## Search over strain along [0001] under uniaxial stress for a target band gap in Al3AsP2 (P3m1)

Goal: find the strain along [0001] under uniaxial stress at which the band gap of Al3AsP2 (P3m1) reaches 1.290 eV, within 0.005 eV. We run LDA calculations in CP2K. The setup allows runs at -1.5, -0.75, 0, +0.75 and +1.5 % and at no other settings.

First run at +1.5 %: 1.215 eV.

The value from the first run, at an end of the range, is too low. The search therefore continues on the remaining side with 0 %, and the result is 1.271 eV.

Drawing a straight line through the last two points puts the target near -0.51 %. At -0.75 %, the nearest option, we obtain 1.292 eV.

This is within the tolerance, so the search stops here.